We determine, with optB88-vdW in CP2K, the strain along [100] under uniaxial stress at which TaNbCN (Cm) attains a transverse strain of 0.340 % to within 0.070 %. Calculations are available only at -2.4, -1.2, +1.2 and +2.4 %.

The first run, at +2.4 %, gives -0.647 %.

With the value too low, the next step follows from physics: a crystal that is stretched in one direction usually shrinks across it. Hence -1.2 %, giving 0.351 %.

This meets the target of 0.340 % within tolerance, ending the search after two runs.